Exercise: choosing from films that contain oxygen by band gap

We searched among 11 films that contain oxygen for one with a band gap of 4.80 eV, within 0.20 eV, calculating the band gap of one candidate at a time with r2SCAN in VASP 6.6.1. Each candidate's mean nearest-neighbour distance had been calculated earlier. The values were as follows.

| candidate | crystal structure | film | mean nearest-neighbour distance (Å) |
|---|---|---|---|
| SrWO4(001) | I4_1/a | 8.9 Å | 1.92 |
| Ag4WO4(001) | I4/mmm | 9.7 Å | 2.11 |
| CsAuO(100) | Cmcm | 11.6 Å | 2.31 |
| Li2SiO3(110) | Cmc2_1 | 4.7 Å | 1.68 |
| Na2SeO4(010) | Fddd | 7.8 Å | 1.83 |
| NaNO2(110) | Imm2 | 12.1 Å | 1.55 |
| SiO2(110) | rutile | 11.9 Å | 1.72 |
| Ag2PdO2(010) | Immm | 9.1 Å | 2.14 |
| MgScGaO4(11-20) | R3m | 4.9 Å | 1.93 |
| LiFeO2(001) | I4_1/amd | 6.1 Å | 2.01 |
| Ag2SO4(010) | Fddd | 14.2 Å | 1.73 |

Among films that contain oxygen, earlier results showed that the band gap was mostly smaller where the mean nearest-neighbour distance was larger. The search followed this trend.

The search started with Ag4WO4(001). Its band gap was 1.69 eV. The last value fell short of the target, so SiO2(110), with its smaller mean nearest-neighbour distance of 1.72 Å, was calculated next, giving 4.80 eV. The value was close enough to 4.80 eV, and the search stopped with this crystal.